## Finding the biaxial strain in the (001) plane at which Li2GaRh (F-43m) attains a chosen in-plane stress

This section concerns the biaxial strain in the (001) plane needed for the in-plane stress of Li2GaRh (F-43m) to reach -2.1 GPa, within a tolerance of 0.2 GPa. I ran PBEsol calculations in VASP 6.6.1 at successive settings. Calculations can be carried out only at the following settings: -2.4, -1.2, +1.2 and +2.4 %.

My first run used +1.2 % and gave a value of 1.3 GPa. It is known that more stretching needs more tensile stress. As my value so far was too high, I moved to -1.2 %, where the calculation gave -1.2 GPa.

A linear estimate from the last two runs places the target near -2.1 %. I therefore ran at -2.4 %, the closest setting available, and obtained -2.1 GPa. With this value inside the tolerance, I stopped the search after three runs in total.